Among 9 crystals that contain sodium, the aim is one with a refractive index of 2.30, give or take 0.03. The refractive index is calculated with LDA in Quantum ESPRESSO 7.5 for one candidate after another. These values rest on structures that had already been relaxed with a different method, PBEsol. Each candidate's minimum direct gap has been calculated before, and the values are listed below.

```
candidate,structure,minimum direct gap (eV)
NaAgCl2,P4/mmm,3.161
NaCNO,R3m,4.355
NaSbO2,P4mm,1.379
NaNO3,R-3c,3.235
NaSbO3,R-3,2.874
NaAgBr2,P4/mmm,2.358
Na3SbS4,I-43m,1.712
Cs2NaYCl6,Fm-3m,4.930
Cs2NaLaCl6,Fm-3m,4.984
```

Previous results offer a hint for crystals that contain sodium: where the minimum direct gap is larger, the refractive index is mostly lower.

The first candidate is NaNO3, and its refractive index comes out as 1.52.

To bring the value up, a crystal with a smaller minimum direct gap is chosen: Na3SbS4, at 1.712 eV. It gives 2.29.

This is the crystal the search was looking for, found after two runs.